# Locating a wanted band gap among crystals that contain phosphorus

Among 12 crystals that contain phosphorus, one with a band gap of 0.684 eV within 0.060 eV is the goal. We compute the band gap candidate by candidate with PBEsol+D3(BJ) in GPAW. A prior relaxation with PBEsol supplies the crystal structures for these calculations.

The table below lists the mean atomic mass of each candidate, which is already known.

| candidate | structure | mean atomic mass (u) |
|---|---|---|
| AlGa2AsP2 | Imm2 | 50.5 |
| Al2GaAsP2 | Imm2 | 43.4 |
| Zn3SbP | Pmm2 | 69.8 |
| GaInSbP | P3m1 | 84.3 |
| Sr2InPO6 | Fm-3m | 41.7 |
| In3Sb2P | P3m1 | 103.2 |
| Ga2PN | Pm | 46.1 |
| Al3AsP2 | P3m1 | 36.3 |
| In3SbAsP | Imm2 | 95.4 |
| Al3GaB2P6 | P31m | 29.8 |
| AlGaIn2As2P2 | Pmm2 | 67.3 |
| Ca4SbPO | I4mm | 47.0 |

For crystals that contain phosphorus, earlier results link a higher mean atomic mass to a smaller band gap in most cases, and the search relies on this link.

1. The first candidate is Al3GaB2P6, and its band gap is 0.831 eV.
2. The value lies above the target, and Al3AsP2, with a higher mean atomic mass of 36.3 u, comes next. The calculation yields 1.248 eV.
3. The result for Al3AsP2 runs against the rule of thumb and moves away from the target. Since the mean atomic mass is not the whole story, the search carries on. To bring the result down, the next candidate is AlGaIn2As2P2, whose mean atomic mass of 67.3 u is higher. It gives 0.665 eV.

This matches the target of 0.684 eV, and the search stops after three runs.